### Matching a prescribed minimum direct gap within sheets that contain nitrogen

Calculations with r2SCAN+D3(BJ) in VASP, carried out for one candidate at a time, are used to find which of 9 sheets that contain nitrogen has a minimum direct gap of 4.23 eV within 0.10 eV. The table below lists the mean nearest-neighbour distance of each candidate, taken from earlier calculations.

```
candidate             form  mean nearest-neighbour distance (Å)
AgNO2             3 layers                                1.483
B2AsN             2 layers                                1.589
ZrIN          single layer                                2.420
ZrBrN             3 layers                                2.346
B4PN3         single layer                                1.509
ZrNCl         single layer                                2.338
BN            single layer                                1.444
FeSn2C6N6     single layer                                1.347
ZrHf2TiBr4N4  single layer                                2.269
```

Earlier results for sheets that contain nitrogen show that those with a larger mean nearest-neighbour distance mostly have a smaller minimum direct gap. This trend guides the choice of candidates.

Calculated first, ZrBrN has a minimum direct gap of 2.23 eV.

A result below the target calls for a crystal with a smaller mean nearest-neighbour distance. The next candidate, B2AsN (1.589 Å), gives 1.83 eV.

The result for B2AsN moved away from the target, contrary to the rule of thumb, so the mean nearest-neighbour distance does not determine the outcome alone. The search continues. Since the result is too low, FeSn2C6N6 is chosen next for its smaller mean nearest-neighbour distance (1.347 Å). Its calculation yields 4.21 eV.

With its result inside the tolerance, this crystal is the one sought, and no further candidates are examined.